Here we look for a crystal with an ionisation energy of 5.5 eV, within 0.1 eV, among 9 films with (110) faces. One candidate at a time is calculated with PBE+D3(BJ) using VASP. As a preparation step, all crystal structures were relaxed with PBEsol. Earlier calculations give the band gap of each candidate, listed in the table below.

| candidate | crystal structure | film | band gap (eV) |
|---|---|---|---|
| ZnCdTe2(110) | I-42d | 11.1 Å | 1.6 |
| ZnTe(110) | zinc blende | 19.3 Å | 1.6 |
| BP(110) | zinc blende | 14.4 Å | 0.3 |
| CsRbCl2(110) | P4/mmm | 10.1 Å | 4.6 |
| TlCuSe2(110) | I-42d | 8.3 Å | 0.2 |
| In2AsP(110) | – | 9 Å, P at the surface | 0.9 |
| In2SbAs(110) | – | 9 Å, Sb at the surface | 0.7 |
| In2AsN(110) | – | 9 Å, N at the surface | 0.2 |
| Sn2SeS3(110) | Imm2 | 5.2 Å | 1.1 |

Since earlier results for films with (110) faces show that a larger band gap mostly comes with a higher ionisation energy, the band gap gives us a hint about where to look.

As a first try, Sn2SeS3(110) gives 5.7 eV.

Because the result is too high, we choose BP(110), whose band gap of 0.3 eV is smaller. Its result is 5.5 eV.

This is the crystal we were looking for, so the search is finished.